Among 11 crystals that contain gallium, the search is for a crystal with a volume per atom of 21.26 Å³, allowing 0.60 Å³. Each candidate's volume per atom is computed in turn with PBEsol in VASP 6.6.1. The table below gives the known mean atomic mass of every candidate.

\begin{tabular}{lrr}
\hline
candidate & structure & mean atomic mass (u) \\
\hline
GaIn3Bi4 & I-42m & 156.26 \\
AlGa3InAs5 & Imm2 & 72.56 \\
Al2GaIn4B3Sb10 & C2 & 91.65 \\
GaSbTe2S & R3m & 95.75 \\
Al3Ga3As2P4 & Cm & 46.99 \\
AlGa2SbP2 & P3m1 & 58.36 \\
Sc3GaN4 & P4/mmm & 32.58 \\
NaLi2Ga2 & I4/mmm & 35.26 \\
NbGaN2 & P3m1 & 47.66 \\
ZnGa2Ni & P-3m1 & 65.88 \\
Mg4Ga2Ag2Se7S & Pm & 64.83 \\
\hline
\end{tabular}

Earlier results for crystals that contain gallium show that those with a higher mean atomic mass mostly also have a larger volume per atom, and this guides the choice among the candidates.

The search starts with Sc3GaN4, which gives 10.83 Å³. With the value below the target, GaSbTe2S is chosen for its higher mean atomic mass of 95.75 u. Its result is 25.00 Å³. A linear estimate from the last two results gives a mean atomic mass of about 79.08 u. AlGa3InAs5 is nearest among those left. Its mean atomic mass is 72.56 u, and it gives 23.79 Å³. Too high, then. Moving to a lower mean atomic mass leads to AlGa2SbP2 (58.36 u), for which the calculation returns 22.89 Å³. Linear estimation gives a mean atomic mass of about 32.64 u for the target. Among the candidates left, NaLi2Ga2 lies nearest at 35.26 u, and its result is 20.67 Å³. With this value close to 21.26 Å³, the search has found its crystal after five runs.